# A target effective electron mass among crystals of three elements

Using SIESTA and optB88-vdW, the effective electron mass of 12 crystals of three elements is calculated one candidate at a time until a value of 0.66 mₑ within 0.02 mₑ is found. Before these calculations, the structures were relaxed with PBE+D3(BJ). Listed below is the band gap of every candidate, as known from earlier calculations.

```
candidate,structure,band gap (eV)
HfSnSe4,P-3m1,0.30
SiGeN2,P3m1,1.53
Sn5Se3S7,P3m1,0.55
GaInSe2,R3m,0.31
TiBiO3,R-3,0.81
In3Se2S,Cm,0.44
AlB7N8,P-6m2,2.56
Hf2SeS3,P3m1,0.53
WSeS,P-3m1,0.76
MoTeSe,P-6m2,0.48
W2TeSe3,P3m1,0.74
GaInSe2,P6_3mc,0.37
```

A trend is known from earlier results for crystals of three elements: a larger band gap mostly goes with a larger effective electron mass. It is applied here to guide the choice.

A value of 0.37 mₑ is calculated for the first candidate, HfSnSe4.

As the last value lies below the target, TiBiO3, with a larger band gap of 0.81 eV, follows. It yields 0.48 mₑ.

A straight line through the last two results puts the target at a band gap of about 1.64 eV. Of the remaining candidates, SiGeN2 comes nearest (1.53 eV) and gives 0.53 mₑ.

A larger band gap is sought because the last value is too low. The candidate AlB7N8 (2.56 eV) is taken and gives 0.69 mₑ.

No crystal was found. The band gap sought was narrowed to the range from 1.53 eV to 2.56 eV by the results and the guiding rule, and no untried candidate falls within it. The closest value, 0.69 mₑ, was recorded for AlB7N8.